Search over pressure for a chosen lattice parameter c in Cu3Ag3Sn2 (P4mm)

Search over the pressure for Cu3Ag3Sn2 (P4mm), target lattice parameter c 12.226 Å, tolerance 0.020 Å. Method PBE, program unnamed. Settings that can be run are limited to 0, 2.5, 5 and 10 GPa.

First run at 0 GPa: 12.484 Å. So far the value is too high. The next run uses 5 GPa, chosen because pressure usually shortens the lattice parameters. It gives 12.213 Å. That meets the target 12.226 Å within tolerance. Search stopped after two runs.